## Searching crystals that contain platinum for a chosen Debye temperature

Using EAM in LAMMPS 22 Jul 2025, we will calculate the Debye temperature of 14 crystals that contain platinum one by one until we find one at 382 K, allowing a deviation of 5 K. Earlier calculations give the volume per atom of each candidate, listed in the table below.

| candidate | structure | volume per atom (Å³) |
|---|---|---|
| Fe6PdPt | P4/mmm | 12.303 |
| FeNi6Pt | Cmcm | 11.125 |
| CoNiPt2 | I4/mmm | 12.751 |
| Fe9CoPt2 | C2/m | 11.513 |
| CoNiPt | P3m1 | 12.212 |
| Fe12PdPt3 | I4/mmm | 12.103 |
| FeNi2Pt | Pm | 11.576 |
| Fe3PdPt3 | R3 | 13.078 |
| FeCoNiPt | P2/m | 11.583 |
| PtMo3 | Pm-3n | 16.035 |
| Fe3Co2Pt7 | P-4m2 | 13.226 |
| FeCoNiPt | P4/mmm | 11.863 |
| CoNi12PdPt2 | Fmm2 | 11.433 |
| Fe2Ni9Pt | Cmmm | 11.109 |

Here a trend helps: among crystals that contain platinum, a larger volume per atom mostly goes with a lower Debye temperature, according to earlier results. This guides which candidate to try next. We begin with Fe3Co2Pt7. Its calculated Debye temperature is 282 K. Because the result is too low, we choose Fe2Ni9Pt, whose volume per atom of 11.109 Å³ is smaller. Its result is 394 K. A straight line through the last two results puts the target at a volume per atom of about 11.336 Å³. Among the crystals left, CoNi12PdPt2 comes nearest (11.433 Å³), and it gives 355 K. Using a straight line through the two latest results, the estimate is a volume per atom of about 11.209 Å³. Of the candidates left, FeNi6Pt (11.125 Å³) is closest, and its result is 380 K. This crystal matches the target, which ends the search after four runs.